Matching a target lattice thermal conductivity at 300 K of NaCl (rock salt) through adjustment of the pressure

At which pressure does the lattice thermal conductivity at 300 K of NaCl (rock salt) come to 8.2 W/(m K), within a tolerance of 0.6 W/(m K)? Calculations with PBEsol, carried out in VASP, are used to answer this. Runs were possible at 0, 2, 4, 6 and 8 GPa only, and the discussion below is confined to these settings.

Beginning at 0 GPa, the first run returns 5.5 W/(m K).

An extreme setting was chosen for the first run, and the result falls short of the target. Consequently the search is confined to one side of the range. The next run, at 2 GPa, returns 8.5 W/(m K).

The result agrees with the target of 8.2 W/(m K) to within the tolerance, so no further runs are required.